At which strain along [010] under uniaxial stress does the density of WMo3Te8 (Pm) come to 8.443 g/cm³, within 0.005 g/cm³? Calculations with PBE+D3(BJ) in VASP 6.6.1 answer this. Runs are available only at the following settings: -1, 0, +1 and +2 %.

The search starts at 0 %, which gives 8.473 g/cm³. At this point the value is too high. We know that stretching a crystal usually lowers its density. Following that, the next choice is +2 %, and the result is 8.407 g/cm³. The last two runs, joined by a straight line, give an estimate of about +0.9 %. The next run therefore goes to +1 %, the nearest available setting, giving 8.443 g/cm³. This result is close enough to the target of 8.443 g/cm³, and the search stops after three runs.

The following table gathers every run described so far, listed in the order they were done.

| strain (%) | density (g/cm³) |
|---|---|
| 0 | 8.473 |
| 2 | 8.407 |
| 1 | 8.443 |